The task: find the thickness of a film with (11-20) faces that gives GaN (R-3m) a mean nearest-neighbour distance of 1.6898 Å, within 0.0020 Å. We use PBEsol in VASP. Only the settings 4.7, 6.3, 7.9 and 9.4 Å are available for a run, and the search stays within them.

At 6.3 Å, the first calculation yields 1.6677 Å.

This is too low, and a single run does not show which way to go. A second run at 9.4 Å gives 1.6907 Å.

This meets the target of 1.6898 Å within the tolerance, after two runs in total.